Screening crystals that contain tellurium by effective hole mass

Among 13 crystals that contain tellurium, one with an effective hole mass of 0.674 mₑ, within 0.020 mₑ, is sought. Each candidate gets a separate PBEsol calculation in VASP.

Earlier calculations provide these minimum direct gaps for the candidates:

| candidate | minimum direct gap (eV) |
|---|---|
| Mg3Te2S (P3m1) | 1.6 |
| Cd6TeSe5 (R3) | 0.5 |
| MgCd4Te3Se2 (Imm2) | 0.8 |
| CdPbTe2O6 (Pm) | 1.7 |
| MgZnCd3Te5 (R3m) | 0.8 |
| Mg4Te3S (Cm) | 1.8 |
| PbTe (P6_3/mmc) | 1.0 |
| ZnCd2HgTe4 (Pm) | 0.3 |
| Na2TeBr3Cl3 (R3m) | 2.4 |
| CuTeCN (P6_3mc) | 1.4 |
| Be7HgTe8 (Pm) | 1.2 |
| MgZnTe2 (P6_3mc) | 1.3 |
| Zn2AlAgTe4 (I-42m) | 1.1 |

Among crystals that contain tellurium, earlier results link a larger minimum direct gap to a larger effective hole mass in most cases. The search uses this.

First calculated is ZnCd2HgTe4: 0.092 mₑ.

Too low, so the search moves to a larger minimum direct gap and takes Be7HgTe8 (1.2 eV), which yields 0.302 mₑ.

A larger minimum direct gap should raise the result, so CdPbTe2O6 (1.7 eV) follows and gives 0.672 mₑ.

With this result, the crystal sought is found after three runs.